At what strain along [111] under uniaxial stress does ZnAu (CsCl type) reach a volume per atom of 15.312 Å³, to within 0.005 Å³? Calculations with PBEsol in the unnamed code can settle this. You can't pick an arbitrary value here. Runs are possible only at -0.5, 0, +0.5 and +1 %.

Starting at -0.5 %, the run gives 15.280 Å³. At this point the result is too low. The physics helps here: stretching a crystal usually gives it more volume. So 0 % is the sensible next step, and it returns 15.310 Å³. So 0 % does it, with 15.310 Å³. That took two runs in total.